## Finding the pressure that gives Ru (hcp) a set basal-plane product of resistivity and mean free path

For Ru (hcp), we search for the pressure that brings the basal-plane product of resistivity and mean free path to 5.123 ×10⁻¹⁶ Ω m². A result within 0.009 ×10⁻¹⁶ Ω m² counts as a match. The method is PBE, and the program is Quantum ESPRESSO 7.5. The runs are limited to 0, 4, 8 and 16 GPa.

We begin with a run at 0 GPa. It gives 5.218 ×10⁻¹⁶ Ω m². The search started at one end of the range, and the result was too high. That leaves only the settings on one side. I chose 4 GPa for the next run. The result was 5.169 ×10⁻¹⁶ Ω m². The last two runs give a linear estimate of about 7.8 GPa. The nearest available setting is 8 GPa. It gives 5.121 ×10⁻¹⁶ Ω m². That is close enough to the target of 5.123 ×10⁻¹⁶ Ω m². The search stops here.